## Adjustment of biaxial strain in the (001) plane to obtain a prescribed density for Fe2Co3Pt3 (P4mm)

The target is a density of 14.655 g/cm³ for Fe2Co3Pt3 (P4mm), with an accepted deviation of 0.004 g/cm³. The required biaxial strain in the (001) plane is found from a series of EAM calculations in LAMMPS. Runs are possible at the following settings only: 0, +0.8, +1.6 and +2.4 %.

The first run is made at 0 % and gives 14.648 g/cm³. The first run was made at the extreme setting of the range, and the value obtained there was too low. Only settings on one side remain, so +0.8 % is run next. It gives 14.657 g/cm³. The search therefore ends, the target of 14.655 g/cm³ having been reached within the tolerance after two runs.